## Reaching a target maximum atomic spin moment in ZrHfVN3 (Imm2) by adjusting the biaxial strain in the (001) plane

The question is at which biaxial strain in the (001) plane the maximum atomic spin moment of ZrHfVN3 (Imm2) reaches 1.32 μB, within 0.02 μB. Calculations with PBE in SIESTA are used to answer it. The geometries used here come from an earlier relaxation with PBEsol. Runs can be carried out at -2, -1, 0, +1 and +2 %, and at no other setting.

The initial run is made at 0 % and gives 1.39 μB. Since the value is too high and one run gives no trend, a further run follows at +1 %. It gives 1.46 μB.

A linear estimate from the last two results points to about -1.0 %. The closest setting that can be used is -1 %. It yields 1.31 μB. This lies within the tolerance of the target, and the search ends.